### Tuning the electron affinity of Zn2CdHgS4 (P3m1) by thickness of a film with (11-20) faces

The electron affinity of Zn2CdHgS4 (P3m1) is to be brought to 3.5 eV, within 0.1 eV, by choosing the thickness of a film with (11-20) faces. The calculations use GPAW 26.7.0 with PBE. Before these calculations, the structures were relaxed with PBEsol. Calculations can be done at 3.9, 5.9, 7.9 and 9.8 Å and at no other setting.

Starting at 5.9 Å, the result is 3.9 eV.

The result exceeds the target, and a single run gives no direction. A second run at 3.9 Å yields 3.5 eV.

This is within the tolerance, and the search ends.